Here is the question. At which biaxial strain in the (10-10) plane does the density of Si5GeC6 (P31m) reach 3.645 g/cm³, within 0.006 g/cm³? We answer it with PBE calculations in VASP 6.6.1. The catch is that runs exist for -0.5, 0, +0.5 and +1 % and for nothing in between.

First try: 0 %. That gives 3.664 g/cm³. The value came out too high. What we know is that stretching a crystal usually lowers its density. So +1 % is the sensible next step. It gives 3.602 g/cm³. Use the last two points for a linear estimate. That gives about +0.31 %. The available setting nearest to it is +0.5 %, with 3.633 g/cm³. So no available setting meets the target of 3.645 g/cm³. The neighbours 0 % and +0.5 % bracket it. Both results miss the tolerance. The nearer one is +0.5 %, giving 3.633 g/cm³. A linear estimate puts the target at about +0.31 %.